Searching crystals that contain silicon for a target band gap

Among 12 crystals that contain silicon, we look for a band gap of 4.555 eV within 0.200 eV, computing each candidate with PBE+D3(BJ) in CP2K 2026.2.

Earlier calculations give the mean nearest-neighbour distance for every candidate, as the following table shows.

| candidate | structure | mean nearest-neighbour distance (Å) |
|---|---|---|
| Ca2Si | Pnma | 3.00 |
| MgSiO3 | R-3 | 1.82 |
| GaSiGeO6 | P2 | 1.68 |
| Si4GeC3 | P-4m2 | 1.95 |
| Si2Ge5C5 | Pm | 1.89 |
| Ca2Hg3Si | R-3m | 3.05 |
| SiGeO4 | P1 | 1.68 |
| Zn4SiGeSn2N8 | P1 | 1.91 |
| Si3Ge5Sn4 | Cm | 2.48 |
| LiSiNO | Pca2_1 | 1.72 |
| Si2GeO6 | C222 | 1.63 |
| SiTeO4 | Cmmm | 1.88 |

Among crystals that contain silicon, a larger mean nearest-neighbour distance has mostly gone together with a smaller band gap in earlier results, and the search makes use of this.

The search opens with Si4GeC3. Its band gap is 0.000 eV.

This is too low, so we take a crystal with a smaller mean nearest-neighbour distance next: Si2GeO6, whose mean nearest-neighbour distance is 1.63 Å. It gives 4.475 eV.

That is within the tolerance, so the search has found its crystal.